### Target volume per atom for GeO2 (P4_12_12): a search over biaxial strain in the (110) plane

The aim is to find the biaxial strain in the (110) plane at which GeO2 (P4_12_12) has a volume per atom of 14.06 Å³, to within 0.03 Å³. I use PBE+D3(BJ) in CP2K 2026.2. Runs are available at -1.6, -0.8, 0, +0.8 and +1.6 % and at no other settings.

Starting at 0 %, I get 14.31 Å³. So far the result is too high. Because stretching a crystal usually gives it more volume, the next run used -1.6 %. It gives 14.05 Å³. This result lies within the tolerance of the target, and I stop after two runs. Between the runs, an interpolation puts the exact value of 14.06 Å³ at about -1.538 %.